Calculations with PBE in the unnamed code are used to find a suitable share of Ag replaced by Ni for In2Ag (I4/mcm). The target is a volume per atom of 21.0 Å³. The tolerance is 0.2 Å³. Runs are possible only at the following settings: 0, 25, 50, 75 and 100 %.

Run one uses 100 %. It yields 19.1 Å³. An extreme setting was used first. Its result is too low. This leaves the settings on one side only. The workflow selects 50 % from them and obtains 21.1 Å³. The result is close enough to the target. The search finishes after two runs. Interpolation gives about 52.5 % as the setting for exactly 21.0 Å³.